# Crystals of two elements: selection by product of resistivity and mean free path

Calculations with PBEsol in VASP are made for one candidate after another, to find which of 15 crystals of two elements has a product of resistivity and mean free path of 9.1 ×10⁻¹⁶ Ω m² within 0.3 ×10⁻¹⁶ Ω m². The table below lists the volume per atom for each candidate, taken from earlier calculations.

```json
[
  {"candidate": "AgBi", "structure": "P4/mmm", "volume per atom (Å³)": 23.34},
  {"candidate": "AgRh", "structure": "P4/mmm", "volume per atom (Å³)": 15.05},
  {"candidate": "ZrBr2", "structure": "fluorite", "volume per atom (Å³)": 23.92},
  {"candidate": "Al5Cu", "structure": "C2/m", "volume per atom (Å³)": 15.25},
  {"candidate": "AgPt2", "structure": "I4/mmm", "volume per atom (Å³)": 15.48},
  {"candidate": "TiIn", "structure": "Pmma", "volume per atom (Å³)": 18.61},
  {"candidate": "V5Sn", "structure": "Cmmm", "volume per atom (Å³)": 14.14},
  {"candidate": "AlAg", "structure": "I4_1/amd", "volume per atom (Å³)": 16.24},
  {"candidate": "Pt3Ir", "structure": "P-6m2", "volume per atom (Å³)": 14.87},
  {"candidate": "PtRu3", "structure": "P-6m2", "volume per atom (Å³)": 13.76},
  {"candidate": "LaPt2", "structure": "cubic Laves", "volume per atom (Å³)": 19.35},
  {"candidate": "Pt3Ir", "structure": "Cu3Au type", "volume per atom (Å³)": 14.78},
  {"candidate": "Zn3Cd", "structure": "Imm2", "volume per atom (Å³)": 16.13},
  {"candidate": "Al3Ag", "structure": "I4/mmm", "volume per atom (Å³)": 16.44},
  {"candidate": "AgAu", "structure": "Pmmn", "volume per atom (Å³)": 16.78}
]
```

Within crystals of two elements, earlier data show that crystals with a larger volume per atom mostly also have a larger product of resistivity and mean free path. This is used to direct the search.

The first candidate is Al3Ag, whose product of resistivity and mean free path comes out as 6.7 ×10⁻¹⁶ Ω m². As the value is below the target, TiIn is tried next, having a larger volume per atom (18.61 Å³). It yields 13.0 ×10⁻¹⁶ Ω m². Drawing a straight line through the two latest results gives a volume per atom of about 17.27 Å³. AgAu, with 16.78 Å³, is closest among those left and yields 8.9 ×10⁻¹⁶ Ω m². This lies within the tolerance of the target, and the crystal is the one looked for. The search ends after three runs.